The biaxial strain in the (0001) plane at which Y2CdP2Br2 (R3m) reaches a target density

We ask at which biaxial strain in the (0001) plane the density of Y2CdP2Br2 (R3m) reaches 4.21 g/cm³, within 0.01 g/cm³. We answer this with PET-MAD-S 1.6 calculations in UPET 0.3.1. Calculations are available only at -1.5, -0.75, 0, +0.75 and +1.5 %.

The initial setting is +1.5 %. It yields 4.06 g/cm³. The current result is too low. It is known that stretching a crystal usually lowers its density. This points to 0 %, which yields 4.14 g/cm³. The last two runs define a straight line. This line meets the target at about −1.31 %. We use −1.5 %, the nearest available setting, and obtain 4.21 g/cm³. The search is complete after three runs, as this result lies within the tolerance.